The question is at which share of Mg replaced by Zn the lattice parameter c of Mg2SiGeN4 (Pc) reaches 5.4017 Å, within 0.0020 Å. I answered it with calculations using PBE in VASP 6.6.1. Settings other than 0, 25, 50, 75 and 100 % could not be run, so only those values are covered.

A first run at 100 % yields 5.3898 Å.

With the first run at the end of the range already too low, the search could only move one way. Running 75 % gave 5.3969 Å.

Linearly, the last two runs point to about 58 %. I used 50 %, the nearest setting, and got 5.4010 Å.

That matches 5.4017 Å within tolerance, so the search is done.